Searching crystals of four elements for a wanted maximum zone-centre phonon frequency without LO shift

Here we have 14 crystals of four elements, and we want the one whose maximum zone-centre phonon frequency without LO shift is 396.00 cm⁻¹, give or take 20.00 cm⁻¹. The maximum zone-centre phonon frequency without LO shift of each candidate gets calculated with PBEsol in VASP, one after the other. The table below lists the volume per atom of each candidate, known from earlier calculations.

| candidate | structure | volume per atom (Å³) |
|---|---|---|
| Al2BSbP2 | P3m1 | 19.8 |
| Zn2HgSe2S | Imm2 | 23.3 |
| ScPb2SbO6 | Fm-3m | 13.2 |
| MgHfAl2O6 | P4/mmm | 9.4 |
| LiCdPdSn | F-43m | 17.2 |
| SrMnWO6 | P312 | 13.2 |
| ZnPbBi2O6 | R3 | 14.1 |
| MgGeSbN | P3m1 | 20.5 |
| Al3AsPN | P3m1 | 17.6 |
| LuGa2InO6 | P-3m1 | 11.6 |
| Ca2ZrSnO6 | P4/mmm | 13.4 |
| BaCaTi2O6 | I-42m | 12.0 |
| Al2InSbP2 | Imm2 | 24.5 |
| Zn2AlPN4 | I-4 | 10.4 |

Going by earlier results for crystals of four elements, those whose volume per atom is larger mostly have a maximum zone-centre phonon frequency without LO shift that is lower. That steers the next pick.

First up is Al3AsPN, at 663.75 cm⁻¹.

The value is too high. A crystal with a larger volume per atom is taken next, Zn2HgSe2S (23.3 Å³), and gives 273.73 cm⁻¹.

From a straight line through the last two results, we'd want a volume per atom around 21.5 Å³. That points to MgGeSbN (20.5 Å³), with a result of 646.62 cm⁻¹.

Between 20.5 Å³ and 23.3 Å³: that's the volume per atom the wanted crystal should have, judging by the results and the rule we followed. Unfortunately, none of the untried candidates has a volume per atom in that interval, so there's nothing left to pick. Of the three runs we made, the one that got nearest was for Zn2HgSe2S, at 273.73 cm⁻¹.